### Finding the biaxial strain in the (001) plane at which Ag3Pt (Cu3Au type) reaches a given mean nearest-neighbour distance

We want to find the biaxial strain in the (001) plane that brings the mean nearest-neighbour distance of Ag3Pt (Cu3Au type) to 2.828 Å, with a tolerance of 0.001 Å, using PET-OMAD-S calculations in UPET. The setting cannot be varied freely here, because results can be obtained at 0, +0.75, +1.5 and +2.25 % and at no other values.

Starting at 0 %, we find 2.832 Å. The first run sat at the very edge of the available settings, and its value came out too high. That leaves only one direction in which to move, so the next run uses +1.5 %. The result is 2.824 Å. A straight line through the last two runs reaches the target at about +0.75 %. The nearest available setting is +0.75 %, and it gives 2.828 Å. The result is within the tolerance of the target, so we stop here, having made three runs.